## Ta3Co2Cu (P4/mmm): share of Ta replaced by Nb needed for a given lattice parameter a

Target: lattice parameter a of 2.754 Å for Ta3Co2Cu (P4/mmm), within 0.001 Å. Setting to vary: share of Ta replaced by Nb. Calculations with PBEsol in the unnamed plane-wave code. The available settings are 0, 33.3, 50, 83.3 and 100 %. Nothing in between can be run.

Run 1, at 33.3 %, gives 2.761 Å.

Too high. One run does not show which way to go. Second run at 50 %: 2.754 Å. That is within the tolerance. We stop here.